Matching a wanted band gap within a set of crystals of four elements

Among 14 crystals of four elements, one was sought whose band gap came to 5.7 eV, to within 0.2 eV. The candidates were calculated one by one with HSE06@PBE, using GPAW 26.7.0. The crystal structures had been relaxed beforehand with r2SCAN.

For every candidate, the mean atomic mass had been known beforehand. The values are given below.

| candidate | structure | mean atomic mass (u) |
|---|---|---|
| Cd5HgSe3S3 | P3m1 | 91.3 |
| CaHfAl2O6 | R32 | 36.9 |
| BaZrAl2O6 | I-42m | 37.9 |
| LiTaTeO6 | Imma | 45.7 |
| Al5GaAs5P | Cm | 50.9 |
| LaB2BrO4 | P-1 | 38.1 |
| ZnCdW2O8 | P2 | 56.1 |
| ZrHfN2O | Cm | 62.7 |
| CsMo2BiO8 | P-3m1 | 55.1 |
| CsRbPt3S4 | Cmcm | 103.5 |
| Sr3Zr2PbO9 | P4/mmm | 53.1 |
| BaHfAl2O6 | P4/mmm | 46.6 |
| Al5InSbAs5 | Pm | 62.2 |
| Zn4Cd2Te3S3 | Cm | 80.4 |

Among crystals of four elements, a higher mean atomic mass had mostly gone with a smaller band gap in earlier results. The choice of candidates followed this trend. For LiTaTeO6, the first candidate, the band gap was 4.2 eV. Too low a value led to CaHfAl2O6, whose mean atomic mass of 36.9 u was lower. The calculation gave 5.8 eV. It was thus the crystal that had been looked for, with a result matching the target of 5.7 eV.